Progress report: searching films with (10-11) faces that contain oxygen for a chosen work function

We are looking for a crystal among 10 films with (10-11) faces that contain oxygen whose work function is 5.1 eV, to within 0.1 eV. Each candidate is calculated with PBEsol in the unnamed plane-wave code, one after the other. For each candidate, the mean nearest-neighbour distance is known from previous calculations, as listed below.

```
candidate          crystal structure                     film  mean nearest-neighbour distance (Å)
Gd2SeO2(10-11)                 P-3m1                    9.0 Å                                2.317
TiFeO3(10-11)                    R-3                    8.3 Å                                1.858
Mn2ZnO6(10-11)                 P-31m                   11.9 Å                                1.793
Ti6NO(10-11)                   P-31c                    8.0 Å                                2.024
Ti9N2O7(10-11)                     –    7 Å, N at the surface                                1.940
TiO(10-11)                     P-62m                    4.7 Å                                1.944
Zr13Hf2O10(10-11)                  –  12 Å, Hf at the surface                                2.179
Ti9Se2O7(10-11)                    –   7 Å, Se at the surface                                2.024
Zr3O2(10-11)                       –  12 Å, Zr at the surface                                2.184
Fe2O3(10-11)                    R-3c                    7.8 Å                                1.822
```

Within films with (10-11) faces that contain oxygen, earlier results link a larger mean nearest-neighbour distance to a smaller work function in most cases. This relation shapes the choice of candidates.

We started with TiO(10-11), which gives 3.4 eV.

That is too low, so the next candidate should have a smaller mean nearest-neighbour distance. We chose Mn2ZnO6(10-11), whose mean nearest-neighbour distance is 1.793 Å, and it gives 6.4 eV.

From a linear estimate through the last two points, the target corresponds to a mean nearest-neighbour distance near 1.858 Å. The closest candidate left is TiFeO3(10-11), at 1.858 Å, which yields 4.5 eV.

A linear estimate from the two most recent results gives a mean nearest-neighbour distance of about 1.837 Å. The nearest remaining crystal is Fe2O3(10-11), with 1.822 Å, and it gives 5.2 eV.

The result lies close enough to 5.1 eV, which makes this crystal the one we wanted. The search ended after four runs.